This section determines the thickness of a film with (110) faces that brings the minimum direct gap of SnS2 (I-42d) to 1.472 eV within 0.006 eV. The calculations use PBE in VASP 6.6.1. We can run the calculation only at 8.7, 10.9, 13 and 15.2 Å.

We begin at 8.7 Å and obtain 1.573 eV. With the first run at the outermost setting and its value too high, all remaining settings lie on a single side. The calculation therefore continues with 10.9 Å, which yields 1.507 eV. We continue in the same direction, since the last step does not go far enough, and run at 13 Å. This gives 1.472 eV. With this value inside the tolerance, the search stops. It takes three runs in all.